### Choice of strain along [001] under uniaxial stress for a target transverse strain of W2MoSi6 (Fmmm)

Target: a transverse strain of -0.258 % for W2MoSi6 (Fmmm), within 0.030 %. The strain along [001] under uniaxial stress is varied, and each run is calculated with MACE-MPA-0 in MACE. Calculations are available only at -1.5, -0.75, +0.75 and +1.5 %.

We start at +0.75 % and obtain -0.131 %.

Because a crystal that is stretched in one direction usually shrinks across it, a value that is too high points to the next setting, +1.5 %. It gives -0.256 %. This lies within the tolerance, and the search is complete.